Which of these 11 crystals that contain bismuth has a longitudinal speed of sound of 3.690 km/s, within 0.100 km/s? We calculate the longitudinal speed of sound with MACE-MPA-0 in MACE, one candidate at a time. Here are the candidates together with their known mean atomic mass.

| candidate | structure | mean atomic mass (u) |
|---|---|---|
| Ba4BiPO | I4mm | 115.0 |
| KSn2BiO6 | P4/mmm | 58.1 |
| Sr2TiBiO6 | P4/mmm | 52.8 |
| MgBi2O6 | Pmn2_1 | 59.8 |
| ScGaBi2O6 | R3 | 62.9 |
| RbBiTe2 | P6_3/mmc | 137.4 |
| Cu3BiS4 | P-43m | 66.0 |
| LaCeAu2Bi2Sb2 | Pmm2 | 166.8 |
| NaRu2BiO6 | R3 | 53.0 |
| ZnNiBi2 | P-3m1 | 135.5 |
| Ge2BiSb3Te8 | Pm | 124.3 |

Among crystals that contain bismuth, a higher mean atomic mass has mostly gone with a lower longitudinal speed of sound in earlier results. This tells us where to look first.

The search starts at Ge2BiSb3Te8, and the longitudinal speed of sound we obtain is 2.780 km/s. The result is below the target, so the next candidate should have a lower mean atomic mass. We take Ba4BiPO, whose mean atomic mass is 115.0 u, and get 3.200 km/s. We fell short, so next comes Cu3BiS4, whose mean atomic mass of 66.0 u is lower. Its result is 3.735 km/s. This result agrees with 3.690 km/s within the tolerance, and the search ends with this crystal after three runs.